The question was which of 11 crystals that contain oxygen came to a band gap of 4.81 eV, within 0.10 eV. Candidates were calculated one after the other with LAK in VASP. The calculations started from structures already relaxed with HSE06. Candidates, with their mean atomic mass already known:

```
candidate	structure	mean atomic mass (u)
SrSnO3	I4/mcm	50.9
Sr2TiPtO6	I4/m	51.4
BaGa2O4	P6_322	48.7
TiSiO4	P6_3mc	23.3
BiFeO3	R3c	62.6
Ba2ZrTiO6	P4/mmm	51.0
SiPb6O8	F-43m	93.3
ZrGeO4	I4_1/a	38.0
Ba2AlGa3O8	P3	45.6
ZnSnO3	R3c	46.4
SiSn6O8	F-43m	57.9
```

For crystals that contain oxygen, earlier results showed mean atomic mass and band gap moving in opposite directions: where the mean atomic mass was higher, the band gap was mostly smaller. The candidates were chosen accordingly. Run 1 was on SrSnO3. The band gap came to 3.09 eV. Below target, so the search went to TiSiO4, whose mean atomic mass of 23.3 u is lower. Result: 4.84 eV. That matched the target of 4.81 eV within the tolerance, and the search among crystals stopped here.